It is to be found which of 11 crystals that contain hafnium reaches a maximum zone-centre phonon frequency without LO shift of 481.0 cm⁻¹ to within 20.0 cm⁻¹. For this, PET-OMat-S calculations in UPET 0.3.1 are run on one candidate at a time. For each candidate, the volume per atom has been determined in earlier calculations. These values are collected in the table below.

```
candidate,volume per atom (Å³)
ZrHfTi2Re8 (P3m1),16.9
HfTiNb2C4 (R3m),11.4
Hf3CN (R-3),14.4
HfVSi2 (R-3m),15.7
Hf2SiPbO8 (Imm2),11.9
Zr6HfVN8 (P2/m),11.7
HfWSi (Ima2),16.4
HfTaSi8C10 (Cm),11.4
HfTiGe (P4/nmm),18.5
ZrHf2C3 (I4/mmm),12.7
Zr4HfC2N3 (R-3m),12.4
```

Earlier results for crystals that contain hafnium show that those with a larger volume per atom mostly have a lower maximum zone-centre phonon frequency without LO shift. This trend is used to guide the choice of candidates.

A first calculation was made for HfTiNb2C4, giving 673.8 cm⁻¹. Since the result was too high, Hf3CN was chosen next for its larger volume per atom of 14.4 Å³. A value of 597.3 cm⁻¹ was obtained. That is too high, so the next candidate should have a larger volume per atom: HfVSi2, with a volume per atom of 15.7 Å³. It gives 387.6 cm⁻¹. At this stage the search is considered complete, with no crystal found. The results so far, read together with the search rule, point to a volume per atom between 14.4 Å³ and 15.7 Å³. No untried candidate is located in that range. Of all the results, the one for HfVSi2 came closest, at 387.6 cm⁻¹. The total effort amounted to three runs.